Search among 8 crystals of space group Fm-3m for a minimum direct gap of 7.5 eV, tolerance 0.1 eV. Method: vdW-DF-cx in SIESTA, one candidate per run.

Earlier calculations give the formation energy of each candidate:

| candidate | formation energy (eV/atom) |
|---|---|
| K3LaBr6 | -2.07 |
| K3LaCl6 | -2.29 |
| CaZrF6 | -3.93 |
| CaHfF6 | -3.97 |
| CaTiF6 | -3.77 |
| CaSnF6 | -3.05 |
| CaSiF6 | -3.48 |
| K3LaI6 | -1.77 |

For crystals of space group Fm-3m, earlier results show a trend: those with a higher formation energy mostly have a smaller minimum direct gap. The search uses this. Run 1 is K3LaBr6. The minimum direct gap comes out at 3.9 eV. Below target. Next candidate: CaHfF6, whose formation energy is lower at -3.97 eV/atom. Result: 7.5 eV. This is the crystal in question, and the search is done.